Which of these 15 crystals of 5 elements has a band gap of 2.8 eV, within 0.2 eV? I answered this with r2SCAN calculations in VASP 6.6.1, one candidate after another. The crystal structures were relaxed beforehand with PBE, not with the method used here. I already have the mean atomic mass for all candidates, as follows.

```json
[
  {"candidate": "SrCaHfTiO6", "structure": "F-43m", "mean atomic mass (u)": 45.00},
  {"candidate": "Mg2Sn2TeSe2S", "structure": "Pmmm", "mean atomic mass (u)": 75.45},
  {"candidate": "TaCu2AgTe2S2", "structure": "P2", "mean atomic mass (u)": 91.90},
  {"candidate": "Ti4Ni4PtSiGe2", "structure": "Pm", "mean atomic mass (u)": 66.22},
  {"candidate": "ZrHfTi2Pb4O12", "structure": "Imm2", "mean atomic mass (u)": 69.31},
  {"candidate": "HfCo2RhIr3As4", "structure": "Amm2", "mean atomic mass (u)": 115.96},
  {"candidate": "MnH4BrClO2", "structure": "Cm", "mean atomic mass (u)": 22.92},
  {"candidate": "Al4In4Sb4AsP3", "structure": "R3m", "mean atomic mass (u)": 76.38},
  {"candidate": "Cs2GaTlCl3F3", "structure": "R3m", "mean atomic mass (u)": 70.33},
  {"candidate": "MgZnIn4N4F4", "structure": "F-43m", "mean atomic mass (u)": 48.64},
  {"candidate": "LiLaZrHfO6", "structure": "I-4", "mean atomic mass (u)": 51.16},
  {"candidate": "MgZnSiGeO6", "structure": "R3", "mean atomic mass (u)": 28.64},
  {"candidate": "BaSrRuSnO6", "structure": "I-4", "mean atomic mass (u)": 54.07},
  {"candidate": "SrNbCrPbO6", "structure": "F-43m", "mean atomic mass (u)": 53.57},
  {"candidate": "Zr2HfTi4NbSi8", "structure": "Pmm2", "mean atomic mass (u)": 54.37}
]
```

In earlier results for crystals of 5 elements, the mean atomic mass and the band gap mostly move in opposite directions, with a higher mean atomic mass usually meaning a smaller band gap. This guides my choice.

1. My first calculation is for Al4In4Sb4AsP3. The result is 0.4 eV.
2. The value falls short, so the next candidate is SrCaHfTiO6, with the lower mean atomic mass of 45.00 u. I get 2.9 eV.

That matches the target of 2.8 eV, so the search ends here after two runs.